I search 10 films that contain gallium for a surface energy of 0.93 J/m² ± 0.05 J/m², calculating one candidate after another with LDA in VASP. The table below lists the mean nearest-neighbour distance of every candidate, taken from earlier calculations.

```
candidate	crystal structure	film	mean nearest-neighbour distance (Å)
GaInSb2(100)	Pmn2_1	8.8 Å	2.654
GaN(110)	zinc blende	9.5 Å	1.887
AlGaSbAs(11-20)	R3m	4.1 Å	2.440
GaInAsP(11-20)	R3m	4.0 Å	2.364
InGaZnO4(11-20)	R3m	8.2 Å	1.927
Sc3Ga2N5(100)	C2/m	13.9 Å	2.057
GaInBiAs(11-20)	P3m1	6.5 Å	2.536
AlGa4As3P2(11-20)	R3m	5.9 Å	2.373
MgGaInO4(11-20)	R3m	6.6 Å	1.932
GaSb(110)	zinc blende	17.1 Å	2.615
```

Within films that contain gallium, earlier results link a larger mean nearest-neighbour distance to a lower surface energy in most cases. I let this steer the search.

I start with GaInSb2(100), which gives 0.49 J/m². Below the target, so the next candidate should have a smaller mean nearest-neighbour distance. AlGaSbAs(11-20), at 2.440 Å, gives 0.62 J/m². From a straight line through the two latest results, the target lies near a mean nearest-neighbour distance of 1.930 Å. MgGaInO4(11-20), with 1.932 Å, is closest and gives 1.40 J/m². Too high. I pick Sc3Ga2N5(100), with a larger mean nearest-neighbour distance of 2.057 Å, and get 1.85 J/m². For Sc3Ga2N5(100), the value went the wrong way, which shows that the mean nearest-neighbour distance is only part of the picture. To lower the result, a candidate with a larger mean nearest-neighbour distance was selected, namely AlGa4As3P2(11-20) (2.373 Å). It gave 0.93 J/m². It matches the target of 0.93 J/m², and I stop after five runs.